Finding the shear strain between [1-100] and [0001] that gives Al5InN6 (P-3m1) a chosen minimum direct gap

We want the shear strain between [1-100] and [0001] that brings the minimum direct gap of Al5InN6 (P-3m1) to 3.398 eV. A deviation of up to 0.007 eV is accepted. The runs use LDA, in ABINIT. Calculations can be run at 0, +1.8, +3.6 and +5.4 %, and at no other setting.

At +3.6 %, the starting point, the value is 3.460 eV. The result lies above the target, and one run gives no direction. So we also run at +5.4 %, which gives 3.397 eV. That lies within the tolerance. The search is complete after two runs. To hit 3.398 eV exactly, one would need about +5.37 %, by interpolation between the runs.